The aim of this search is to identify, among 11 crystals that contain tellurium, one whose maximum zone-centre phonon frequency without LO shift equals 172.86 cm⁻¹ to within 6.00 cm⁻¹. Each candidate was calculated individually with UPET at the PET-OMAD-S level. Known values of mean atomic mass for the candidates are collected in the table below.

| candidate | mean atomic mass (u) |
|---|---|
| PtTe2 (CdI2 type) | 150 |
| AgAuTe (Fddd) | 144 |
| Cd2TeS (R3m) | 96 |
| RbAg2SbTe4 (I-42m) | 117 |
| Zn3HgTe2S2 (P3m1) | 90 |
| BiSb3Te4S2 (Cm) | 115 |
| Pb3Te2Se (I4/mmm) | 159 |
| Mg5TeSe4 (I-4m2) | 57 |
| Zn3Cd2TeS4 (R3m) | 68 |
| Na3VTe4 (P-43m) | 79 |
| NaLiHgTe2 (P-4m2) | 97 |

Earlier results for crystals that contain tellurium show that those with a higher mean atomic mass mostly have a lower maximum zone-centre phonon frequency without LO shift, and this trend was used to guide the choice of candidates. For Na3VTe4, taken first, the result is 312.30 cm⁻¹. The value lies above the target. The next candidate, PtTe2, has a higher mean atomic mass of 150 u and yields 171.78 cm⁻¹. Its value matches the target of 172.86 cm⁻¹ within the tolerance, so this is the crystal being looked for.